# Adjusting the biaxial strain in the (001) plane to obtain a chosen mean nearest-neighbour distance for LiZnAs (half-Heusler)

The aim is to find the biaxial strain in the (001) plane at which the mean nearest-neighbour distance of LiZnAs (half-Heusler) reaches 2.5337 Å, within 0.0020 Å. Calculations with TPSS in VASP are used to answer this. Runs can be performed at -3, -2, -1 and 0 %, and at no settings in between.

Starting from 0 %, the first result is 2.5658 Å. At this point the result is too high. It is known that stretching a crystal usually moves its atoms apart. This points the search toward -1 %, where the value is 2.5543 Å. According to a straight line through the previous two runs, the target lies at about -2.8 %. At -3 %, the setting closest to this, the calculation gives 2.5324 Å. This is within the tolerance of the target, so the search ends here.